# Determination of the pressure that gives H2C5S2N2 (P2_1/c) a prescribed minimum direct gap

The aim is to establish the pressure for which the minimum direct gap of H2C5S2N2 (P2_1/c) lies within 0.020 eV of 1.352 eV. To this end, runs at several settings were made with rVV10 in VASP. The available settings are restricted to 0, 2, 4 and 6 GPa, and no intermediate values can be computed.

At 0 GPa, the starting point, the result is 1.497 eV. The first run used a setting at one end of the available range, and its result was too high. Only settings on one side therefore remain, and the next run uses 2 GPa, which gives 1.352 eV. This value lies within the tolerance, so no further runs are needed.